For AlB7N8 (Cm), the pressure is sought at which the band gap amounts to 1.625 eV, with a tolerance of 0.008 eV. Calculations with LDA in CP2K serve to find it. Relaxation of the crystal structures had been carried out with PBE+D3(BJ) before the present calculations were made. The settings open to calculation are restricted to 0, 1, 2 and 4 GPa.

The first run, at 0 GPa, gives 1.793 eV. The first run was made at the outermost setting available, and the value it gave lies above the target. Only settings on one side therefore remain, and the next run is made at 1 GPa, which gives 1.750 eV. A straight line through the last two runs reaches the target at about 3.9 GPa. The nearest available setting is 4 GPa, which gives 1.630 eV. With this result the target of 1.625 eV is reached within the tolerance, and the search is ended.